Suppose we want the band gap of PbO (Pbcm) to be 2.054 eV, give or take 0.030 eV. What number of layers is needed? Calculations with PBE+D3(BJ), using SIESTA 5.4.2, will tell us. You cannot pick any setting you like, though. A run can be carried out at 1, 2, 3 and 4 layers only.

Starting at 3 layers, we obtain 2.144 eV. Too high, then. One run alone does not show the direction, so we also run at 4 layers, which gives 2.067 eV. This lies within the tolerance, so the search is finished after two runs.